The aim is to find the biaxial strain in the (0001) plane at which LiOsO3 (R-3c) has an in-plane stress of −4.50 GPa, within 0.90 GPa. Each run is an r2SCAN calculation in VASP. Only the settings -3, -1.5, +1.5 and +3 % are available for runs.

A first calculation at +3 % yields 8.53 GPa. The search moves to +1.5 %, because the value is too high and more stretching needs more tensile stress. At +1.5 % the result is 4.36 GPa. A straight line through the last two runs reaches the target at about −1.7 %. The nearest available setting is −1.5 %, which gives −4.44 GPa. This matches the target within tolerance. Three runs in total.